## Adjusting the change in volume per atom of Ti (hcp) by varying the pressure

Which pressure brings the change in volume per atom of Ti (hcp) to -6.038 %, within 0.400 %, was established by successive PBEsol calculations with Quantum ESPRESSO 7.5. Calculations are available only at 4, 8, 12 and 16 GPa, so the search is confined to these settings.

At 16 GPa, the initial run yields -10.494 %.

With the first run placed at one end of the range of settings and its result too low, the remaining candidates all lay on one side, and the following run, at 12 GPa, gave -8.299 %.

The straight line connecting the two latest results crosses the target at about 7.9 GPa, and the nearest available choice, 8 GPa, gives -5.861 %.

This is close enough to the target of -6.038 %, and the search ended after three runs.

A summary of every run described above, listed in chronological order, is provided in the table below.

```
pressure (GPa)  change in volume (%)
16                           -10.494
12                            -8.299
8                             -5.861
```